This record addresses the following question: at which biaxial strain in the (110) plane does the density of Co3S4 (Fd-3m) reach 5.134 g/cm³, within 0.008 g/cm³? The answer is determined by calculations with PBE in VASP 6.6.1. Results exist for the settings -1.5, -0.75, 0, +0.75 and +1.5 % only. Intermediate settings were not computed.

The run at 0 %, the first of the series, gives 5.058 g/cm³. As stretching a crystal usually lowers its density, and the value obtained so far was too low, the search continued with -1.5 %. The result was 5.133 g/cm³. This is within the tolerance, and the search ends here.